# Finding the volume per atom that gives Yb (Pm-3m) a chosen pressure

The question here is at which volume per atom the pressure of Yb (Pm-3m) reaches 2.5 GPa, within 0.2 GPa. We answer it with r2SCAN calculations in the unnamed code. The list of possible settings is short: 31.406, 32.834, 34.261, 35.689, 37.117 and 38.544 Å³. Nothing outside that list can be run.

The first run is at 32.834 Å³, and it gives 1.5 GPa. The result is too low. It helps to recall that a smaller volume means a higher pressure. Following that, we try 31.406 Å³, which gives 2.4 GPa. This result is close enough to the target of 2.5 GPa, which ends the search.